Crystals that contain hafnium: selection by maximum atomic spin moment

Which of 8 crystals that contain hafnium has a maximum atomic spin moment of 0.204 μB, within 0.050 μB? To answer this, the maximum atomic spin moment is computed with LDA, using Quantum ESPRESSO, for one candidate at a time.

From earlier calculations, the density of states near the Fermi level is known for every candidate. The values are shown below.

```
candidate      structure  DOS within 0.2 eV of the Fermi level (states/eV per atom)
HfTaCrN3            P3m1                                                       0.38
HfTiVO6             P3m1                                                       0.31
Sr2HfFeO6          Fm-3m                                                       0.33
HfCoSi      half-Heusler                                                       1.72
HfTiSi      half-Heusler                                                       1.89
Hf2NbCr2N5           R3m                                                       0.44
SrHfFe2O6         P4/mmm                                                       0.53
HfTiNbO6            P3m1                                                       0.48
```

For crystals that contain hafnium, earlier results show a general trend: where the density of states near the Fermi level is higher, the maximum atomic spin moment is mostly smaller. This trend guides the choice.

1. For the first candidate, HfTiNbO6, the calculated maximum atomic spin moment is 0.319 μB.
2. Because the last result is too high, the search moves to a crystal with a higher density of states near the Fermi level, namely SrHfFe2O6 (0.53 states/eV per atom). The result is 1.311 μB.
3. The result for SrHfFe2O6 moved away from the target, against the rule of thumb, so the density of states near the Fermi level is not the only factor that matters. The search continues. Because the last result is too high, the search moves to a crystal with a higher density of states near the Fermi level, namely HfCoSi (1.72 states/eV per atom). The result is 0.204 μB.

That result is within the tolerance, so this is the crystal that was sought.